The question is which of 13 crystals of space group P4/mmm that contain nickel has a maximum atomic spin moment of 6.79 μB, within 0.20 μB. I calculated the maximum atomic spin moment one candidate at a time with PBE+U in VASP.

Here is the volume per atom for each candidate, taken from earlier calculations:

```
candidate   volume per atom (Å³)
K3CoNi2F9                  13.65
Cs2MgNiF6                  15.28
Eu2In8Ni                   25.23
MgNi7O8                     9.44
Eu9Mg5Ni4                  28.84
Rb2KNi3F9                  13.89
Rb3ZnNi2F9                 14.31
RbKNi2F6                   13.73
CaLaNi2O5                  12.84
CsKNi2F6                   14.29
K4NiCuF8                   15.83
K3NiCu2F9                  13.58
Na3CdNi2F9                 14.42
```

In earlier results for crystals of space group P4/mmm that contain nickel, the ones with a larger volume per atom mostly had a larger maximum atomic spin moment, which is what I used here.

The first candidate is Rb3ZnNi2F9, and its maximum atomic spin moment comes out as 1.85 μB. That is too low. The next candidate has a larger volume per atom. It is Eu9Mg5Ni4, at 28.84 Å³, and it gives 6.82 μB. This is the one, and the search ends here.